Search for the biaxial strain in the (001) plane that sets the density of VIr (P4/mmm)

For VIr (P4/mmm), the biaxial strain in the (001) plane is sought at which the density equals 14.612 g/cm³ to within 0.020 g/cm³. Each run uses PET-OMat-S in UPET 0.3.1. The available settings are limited to -0.75, 0, +0.75 and +1.5 %.

A first calculation at 0 % gives 14.518 g/cm³. It is known that stretching a crystal usually lowers its density. With the value so far too low, the search moves to -0.75 %, which yields 14.613 g/cm³. This meets the target of 14.612 g/cm³ within the tolerance, and no further runs are needed.